This protocol describes a search for the strain along [110] under uniaxial stress at which the volume per atom of BaNbO3 (cubic perovskite) equals 14.083 Å³ within 0.007 Å³. All runs use PBE in SIESTA 5.4.2. For this question, only the settings -0.75, 0, +0.75 and +1.5 % are open to us in the runs.

We start at −0.75 % and obtain 13.993 Å³. Known from physics: stretching a crystal usually gives it more volume. With the current value too low, the search moves to +0.75 % and obtains 14.088 Å³.

The result is within the tolerance, which completes the search. In total we made two runs. By interpolation between the runs, the setting for exactly 14.083 Å³ is about +0.671 %.